This section searches 10 crystals that contain copper for a degree of spin polarisation near the Fermi level of 80.74 %, within 2.00 %. Calculations are done individually with GPAW 26.7.0, using PBEsol. Values of mean nearest-neighbour distance for each candidate, from earlier calculations, are listed below.

| candidate | mean nearest-neighbour distance (Å) |
|---|---|
| CoCu (Pmm2) | 2.4519 |
| CuAgRhRu (F-43m) | 2.6250 |
| NiCuPt (half-Heusler) | 2.4062 |
| CoNiCu2 (P3m1) | 2.4559 |
| Co3Cu2Ru (Pmmm) | 2.4316 |
| Co2Cu (P4/mmm) | 2.3446 |
| CoCu (P3m1) | 2.4375 |
| ScTiCu2 (P4/mmm) | 2.6630 |
| CoCuAgBi (P3m1) | 2.5909 |
| In2FeCu4Mo (R-3m) | 2.6094 |

Earlier results show that degrees of spin polarisation near the Fermi level of crystals that contain copper mostly fall as their mean nearest-neighbour distances rise. The choice of candidates follows this.

1. The search starts with CuAgRhRu, which gives 24.89 %.
2. Too low. Moving to a smaller mean nearest-neighbour distance, the next run is Co2Cu (mean nearest-neighbour distance 2.3446 Å), with a result of 80.97 %.

This is the required crystal. The search is complete after two runs.